Search over biaxial strain in the (11-20) plane for a target density in In2AsN (R3m)

Task: find the biaxial strain in the (11-20) plane at which the density of In2AsN (R3m) reaches 6.02 g/cm³, within 0.01 g/cm³. Calculations use SevenNet-l3i5 in SevenNet 0.13.0. Only -0.5, 0, +0.5 and +1 % are available as settings for the runs.

At -0.5 %, the first calculation yields 6.10 g/cm³. Status: the value is too high. It is known that stretching a crystal usually lowers its density. Setting 0 % lies on the side this indicates, and its result is 6.07 g/cm³. By a linear estimate the target lies at about +0.83 %. The nearest setting, +1 %, is run next and gives 6.01 g/cm³. This is within tolerance of the target, and the search ends.